# Picking one of the crystals that contain vanadium by its elastic constant C11

The target is an elastic constant C11 of 154.5 GPa, with a tolerance of 10.0 GPa. There are 9 crystals that contain vanadium to choose from. We calculate them one at a time, with PET-OMat-S in UPET.

The next table shows one known value per candidate. It is the formation energy, taken from earlier calculations.

| candidate | formation energy (eV/atom) |
|---|---|
| ZrVHg (I4mm) | 0.17 |
| VCoSn (half-Heusler) | -0.13 |
| HfV2Si (Heusler) | -0.12 |
| V2MnCoSb2 (R3m) | -0.16 |
| TaVMoC2 (R3m) | -0.43 |
| Nb2V (I4/mmm) | 0.06 |
| V6CoRh (Pm-3) | -0.24 |
| TaVIr2 (P4/mmm) | -0.55 |
| Nb5VN6 (P-6m2) | -1.05 |

We can use earlier results for crystals that contain vanadium. In these, a higher formation energy usually comes with a lower elastic constant C11. So the formation energy helps us choose.

The search starts at Nb5VN6. There the elastic constant C11 is 534.0 GPa. This result is too high. So we pick a crystal with a higher formation energy. We choose HfV2Si, whose formation energy is -0.12 eV/atom. It gives 152.3 GPa. So this crystal matches the target of 154.5 GPa. We can stop the search now.